Candidates are drawn from 12 crystals that contain oxygen, and for each in turn the volume per atom is calculated with PBEsol+D4 in GPAW. The aim is a value of 9.7 Å³, within 0.3 Å³.

The candidates and their known mean atomic masses are listed here.

```
candidate                  mean atomic mass (u)
FeO (rock salt)                            35.9
BaTaO3 (cubic perovskite)                  73.3
SrFeO3 (cubic perovskite)                  38.3
BaTiO3 (P4mm)                              46.6
ZnO (wurtzite)                             40.7
KAlO3 (cubic perovskite)                   22.8
SiO2 (R32)                                 20.0
CdO2 (CdI2 type)                           48.1
BiO (R3m)                                 112.5
CoO (rock salt)                            37.5
MgO2 (R-3m)                                18.8
SiO2 (rutile)                              20.0
```

Among crystals that contain oxygen, a higher mean atomic mass has mostly gone with a larger volume per atom in earlier results, and the choice is guided by this. The first calculation, for BaTaO3, yields 13.5 Å³. With the result above the target, ZnO follows, having a mean atomic mass of 40.7 u, which is lower. Its result is 11.6 Å³. The result exceeds the target. The next candidate is therefore KAlO3, whose mean atomic mass is lower at 22.8 u, and it yields 11.0 Å³. The value lies above the target, so MgO2, whose mean atomic mass of 18.8 u is lower, is calculated next, giving 9.9 Å³. As the value meets the target of 9.7 Å³ within the tolerance, the search ends with this crystal.